Our aim is to tune the biaxial strain in the (0001) plane until the band gap of Cr2O3 (R-3c) equals 1.15 eV within 0.02 eV, with every step computed using PBEsol in GPAW 26.7.0. The settings available for the runs are limited to -3, -2, -1 and 0 %.

The first run, at −1 %, gives 1.33 eV.

Because the value exceeds the target and one point alone does not reveal the trend, we add a run at 0 %, which yields 1.40 eV.

A linear estimate from the last two runs places the target at roughly −3.6 %, so the next run is at the nearest available setting, −3 %. It gives 1.10 eV.

The target lies between the results at −3 % and −1 %, so the next run is at −2 %, between the two. It gives 1.22 eV.

Although the target of 1.15 eV lies between the results for −3 % and −2 %, which are neighbours among the available settings, neither result is within the tolerance, so no setting meets the requirement. The nearest is −3 %, giving 1.10 eV. Interpolating linearly between the two suggests that the target would be reached at roughly −2.6 %.